Among 12 crystals of two elements, one with a Debye temperature of 187.04 K to within 20.00 K is sought. Candidates are calculated one after another, using PBE in SIESTA.

The table below lists the mean nearest-neighbour distance of each candidate, taken from earlier calculations.

```json
[
  {"candidate": "LuIn3 (Cu3Au type)", "mean nearest-neighbour distance (Å)": 3.264},
  {"candidate": "K2O (antifluorite)", "mean nearest-neighbour distance (Å)": 2.789},
  {"candidate": "CsF (rock salt)", "mean nearest-neighbour distance (Å)": 3.033},
  {"candidate": "LaAs (rock salt)", "mean nearest-neighbour distance (Å)": 3.105},
  {"candidate": "LaSb (rock salt)", "mean nearest-neighbour distance (Å)": 3.277},
  {"candidate": "NiPt3 (Cu3Au type)", "mean nearest-neighbour distance (Å)": 2.741},
  {"candidate": "MnPt3 (Cu3Au type)", "mean nearest-neighbour distance (Å)": 2.780},
  {"candidate": "AlCo (CsCl type)", "mean nearest-neighbour distance (Å)": 2.474},
  {"candidate": "Si3Sn (P-4m2)", "mean nearest-neighbour distance (Å)": 2.468},
  {"candidate": "LuAu (CsCl type)", "mean nearest-neighbour distance (Å)": 3.053},
  {"candidate": "AlN (rock salt)", "mean nearest-neighbour distance (Å)": 2.039},
  {"candidate": "LaP (rock salt)", "mean nearest-neighbour distance (Å)": 3.032}
]
```

For crystals of two elements, earlier results indicate that the Debye temperature is mostly lower where the mean nearest-neighbour distance is larger. This trend is used to select the next candidate. The search begins with LuAu, which gives 210.03 K. Since the value exceeds the target, the search moves to a larger mean nearest-neighbour distance and takes LaAs (3.105 Å). Its result is 277.89 K. The result for LaAs moved away from the target, contrary to the rule of thumb, so the mean nearest-neighbour distance alone does not determine the outcome. The search continues. With the value too high, the next choice is LuIn3, whose mean nearest-neighbour distance of 3.264 Å is larger. The calculation gives 188.67 K. The value is within the tolerance of the target, so this is the crystal that was looked for, and three runs were needed.